At which pressure does Cs2AgSbCl6 (Fm-3m) attain a density of 4.31 g/cm³, within 0.03 g/cm³? PBE calculations in CP2K address this. We considered exclusively the values 0, 2, 4 and 6 GPa.

The first run, at 2 GPa, gives 3.92 g/cm³.

Physical reasoning sets the next step: pressure raises the density. As the value is too low, the search continues at 4 GPa and obtains 4.12 g/cm³.

From a straight line through the two latest results, the target lies near 5.9 GPa. We use 6 GPa, the closest setting, and obtain 4.29 g/cm³.

The result agrees with the target of 4.31 g/cm³ within the tolerance, and the search is complete.

The table below collects every run reported here, ordered as carried out.

| pressure (GPa) | density (g/cm³) |
|---|---|
| 2 | 3.92 |
| 4 | 4.12 |
| 6 | 4.29 |